# Which of the crystals of space group C2 has the desired minimum optical phonon frequency?

The aim was to find, among 11 crystals of space group C2, a crystal whose minimum optical phonon frequency is 144.9 cm⁻¹ to within 3.0 cm⁻¹. Each candidate was calculated separately using PBEsol in VASP. Listed here is the mean nearest-neighbour distance of each candidate, as obtained in earlier calculations.

```
candidate	mean nearest-neighbour distance (Å)
Si2GeSnO8	1.6681
GeC3O8	1.4077
InPSe2S2	2.1858
Ga3In2As5	2.4897
ZrSi3Ge2N8	1.7710
In3Cu5O4	1.9448
NaCuH2S2	1.7330
BiSbTe2Se	2.8260
AlInHgTe2S2	2.4530
Ga2In3Sb5	2.7027
Si3GeO8	1.6334
```

The choice of the next candidate is guided by earlier results for crystals of space group C2, in which a larger mean nearest-neighbour distance mostly coincided with a lower minimum optical phonon frequency.

The calculation for ZrSi3Ge2N8, the first candidate, gives 114.7 cm⁻¹. That is too low, so the next candidate should have a smaller mean nearest-neighbour distance: Si3GeO8, at 1.6334 Å. It gave 52.6 cm⁻¹. Contrary to the expected trend, Si3GeO8 took the result further from the target. The mean nearest-neighbour distance alone does not decide the outcome. Since the result is below the target, I chose a crystal with a smaller mean nearest-neighbour distance, namely GeC3O8 (1.4077 Å), which gave 143.8 cm⁻¹. With this result, the crystal sought has been found, after three runs.